This search aimed to find, among 9 crystals that contain lutetium, one whose minimum direct gap came within 0.09 eV of 4.40 eV. Each candidate was calculated in turn with HSE06@PBE using GPAW 26.7.0. Relaxation of the crystal structures had been carried out beforehand with PBE.

The table below gives the mean atomic mass of every candidate, which was known beforehand.

| candidate | structure | mean atomic mass (u) |
|---|---|---|
| LuGa3O6 | R3 | 48.0 |
| RbLuSO | R3m | 77.1 |
| LuNbO4 | Cmmm | 55.3 |
| Lu4S3O3 | Cm | 84.4 |
| La2LuAlO6 | Cm | 57.6 |
| LaLuNb2O8 | C2 | 52.3 |
| CsLuTeSe | Pmm2 | 128.6 |
| LuNbO4 | P2_1 | 55.3 |
| LuBi2ClO4 | P4/mmm | 86.5 |

For crystals that contain lutetium, a higher mean atomic mass had mostly coincided with a smaller minimum direct gap in earlier results, so candidates were selected with this in mind.

First, LuBi2ClO4 was calculated, with a result of 2.87 eV.

To bring the value up, the search moved to a lower mean atomic mass: LuNbO4 (Cmmm), with 55.3 u, gave 4.34 eV.

With 4.34 eV, LuNbO4 (Cmmm) met the target, and the search ended after two runs.